Which of 12 films with (100) faces has an ionisation energy of 5.213 eV, to within 0.090 eV? We calculate the ionisation energy with LDA in SIESTA 5.4.2, one candidate at a time. Structural relaxation was carried out earlier with PBEsol and not repeated for these calculations.

The following table collects the band gap of the candidates, as found in earlier calculations.

```
candidate        crystal structure    film  band gap (eV)
Ga2AsCl(100)                Pmn2_1   8.0 Å           1.23
InAlN2(100)                 Pna2_1   5.7 Å           1.37
LiMnPO4(100)                   I-4   7.2 Å           1.35
Mg2SiSnN4(100)                 I-4   9.4 Å           0.15
CsHF2(100)                  I4/mcm   9.2 Å           6.52
ScInO3(100)                   C2/m  23.0 Å           2.02
Mg5TeS4(100)                 I-4m2   4.1 Å           1.32
Al2InSbAs2(100)               Imm2   4.2 Å           1.47
NbGaO4(100)                   C2/m  17.9 Å           3.21
Ga2SeS(100)                 Pmn2_1   7.5 Å           1.26
InB2P3(100)                   Imm2   6.8 Å           0.67
GaInO3(100)                   C2/m  19.0 Å           1.62
```

We choose with a rule drawn from earlier results for films with (100) faces: a larger band gap mostly means a higher ionisation energy.

For the first candidate, InB2P3(100), the calculation gives 5.403 eV. To bring the value down, we pick Mg2SiSnN4(100), whose band gap of 0.15 eV is smaller. This yields 5.261 eV. This result is within the tolerance of the target value, so the search stops, having needed two runs.